Choice of biaxial strain in the (100) plane for a target minimum direct gap of MgGeO3 (Cmcm)

Target: a minimum direct gap of 4.89 eV for MgGeO3 (Cmcm), within 0.01 eV. The biaxial strain in the (100) plane is varied, and each run is calculated with HSE06 in the unnamed code. The crystal structures were relaxed beforehand with r2SCAN. Calculations are available only at -1, -0.5, 0, +0.5 and +1 %.

The first run, at 0 %, gives 4.75 eV. This is too low, and one run does not show which way to go. A second run at -1 % gives 4.89 eV. This is within tolerance of the target, 4.89 eV, and the search ends after two runs.